We sought the biaxial strain in the (100) plane at which the minimum direct gap of Ga3In2As2P3 (Cm) reaches 0.566 eV, within 0.005 eV, using PBE calculations in VASP 6.6.1. Only the settings -2.25, -1.5, -0.75 and 0 % are accessible in the present set of runs.

Our initial setting of 0 % gives 0.460 eV. -0.75 % was tried next, because the first run, made at the end of the range of settings, gave a value that was too low and left candidates on one side only. It gave 0.504 eV. At -1.5 %, the setting closest to the linear estimate of -1.81 %, the result is 0.538 eV. From a straight line through the two most recent points, the target lies at roughly -2.12 %. At -2.25 %, the closest setting available, we obtain 0.564 eV. This lies within the tolerance, and the search for 0.566 eV ended after four runs.